I search 12 crystals of four elements for a minimum direct gap of 0.7 eV, allowing 0.1 eV. One candidate at a time, I compute the minimum direct gap with PBE in VASP.

Here is the volume per atom of each candidate as known from earlier calculations.

| candidate | structure | volume per atom (Å³) |
|---|---|---|
| KLaSn2O6 | Amm2 | 13.881 |
| ScTi2TlS6 | Pmm2 | 22.393 |
| AlIn2As2P | Cm | 26.333 |
| TiSiSn2O8 | C2/m | 10.906 |
| Ti2SnPb3O9 | Pm | 14.623 |
| Sr2ZrHfO6 | P4/m | 14.096 |
| Ge2SnTeSe2 | P3m1 | 26.862 |
| Au2BiAsO8 | C2 | 17.272 |
| Na2Tl2PBr | P4mm | 30.269 |
| BaZn4Pb7S12 | Pm | 25.080 |
| LuAlCdC2 | P-4m2 | 16.262 |
| MgCd2HgSe4 | Pmm2 | 29.285 |

Among crystals of four elements, a larger volume per atom has mostly gone with a smaller minimum direct gap in earlier results, and this guides my choice. I begin with Au2BiAsO8 and get a minimum direct gap of 1.1 eV. The value is too high, so the next candidate is ScTi2TlS6, with a larger volume per atom of 22.393 Å³. It yields 0.7 eV. The result is within the tolerance, so this is the crystal I wanted.